From 12 films with (110) faces, a crystal is to be identified whose electron affinity is 0.95 eV, within 0.20 eV. The electron affinity is obtained one candidate at a time from PBEsol+D3(BJ) calculations in GPAW. The structures entering these calculations were taken from an earlier relaxation with PBEsol. For each candidate, the band gap has already been calculated. The values are as follows.

```
candidate       crystal structure                     film  band gap (eV)
CaGeN2(110)                 I-42d                    7.7 Å          2.021
LiInSe2(110)                I-42d                    4.2 Å          2.374
SnSeS(110)                      –    8 Å, S at the surface          0.673
Na2HF(110)                 P4/mmm                    4.7 Å          3.891
MgCdSe2(110)               Pmn2_1                    7.6 Å          1.040
Be3Te2Se(110)                   –  12 Å, Se at the surface          2.684
AlAs(110)                       –  14 Å, As at the surface          0.741
Cd2As2SO6(110)                  –   11 Å, S at the surface          1.823
Sr2InPO6(110)               Fm-3m                   10.9 Å          0.282
GaN(110)              zinc blende                   11.1 Å          1.646
Na4H3F(110)                P4/mmm                    4.7 Å          3.253
Cd2As2O7(110)                   –   11 Å, O at the surface          1.891
```

The choice is guided by earlier results for films with (110) faces: where the band gap is larger, the electron affinity mostly takes a smaller value.

The first candidate is CaGeN2(110), whose electron affinity comes out as 2.57 eV. The result lies above the target. The next choice is therefore Na4H3F(110), whose band gap of 3.253 eV is larger. Its result is 0.95 eV. As this agrees with the target value of 0.95 eV within the tolerance, this crystal is the one sought.